Using AM05 in SIESTA 5.4.2, we search for the share of Ti replaced by Cr that gives TiN (rock salt) a density of states near the Fermi level of 0.69 states/eV per atom, within 0.03 states/eV per atom. Before these calculations, the structures were relaxed with a different method, r2SCAN. The choice is limited to 0, 25, 50, 75 and 100 %, because runs were possible only at these settings.

The first run, at 0 %, gives 0.40 states/eV per atom. With the first run at the limit of the range and its value too low, only the settings on the far side were left to try. 50 % came next and gave 0.50 states/eV per atom. The last step was in the right direction but too short. Continuing to 75 % gives 0.69 states/eV per atom. The result lies close enough to 0.69 states/eV per atom to count as a match, and the search stopped here.